# Searching crystals that contain sulfur for a crystal of given effective electron mass

Which of 8 crystals that contain sulfur has an effective electron mass of 0.41 mₑ, within 0.02 mₑ? The effective electron mass is computed one candidate at a time with PBE in FLEUR. All structures had been relaxed with LDA before these runs. Previous calculations provide the band gap for each candidate, listed below.

| candidate | band gap (eV) |
|---|---|
| NbIrS (Pmn2_1) | 0.398 |
| SrCaS2 (R-3m) | 2.255 |
| FeRuS4 (P2/m) | 0.749 |
| CdZnS2 (P-4m2) | 1.598 |
| NaTaSeS (P-6m2) | 0.561 |
| MgHgS2 (R3m) | 0.853 |
| Ga2CS (R3m) | 0.848 |
| Zr2SN2 (P6_3/mmc) | 0.606 |

Going by past results for crystals that contain sulfur, those with a larger band gap mostly show a smaller effective electron mass, and the candidate is chosen accordingly. First up: NaTaSeS, giving 0.47 mₑ. Since the value is too high, the next candidate is Ga2CS, whose band gap is larger (0.848 eV). Result: 0.32 mₑ. A straight line through the last two results puts the target at a band gap of about 0.676 eV. Closest among those left is Zr2SN2 (0.606 eV), which gives 0.42 mₑ. This crystal fits, so the search stops.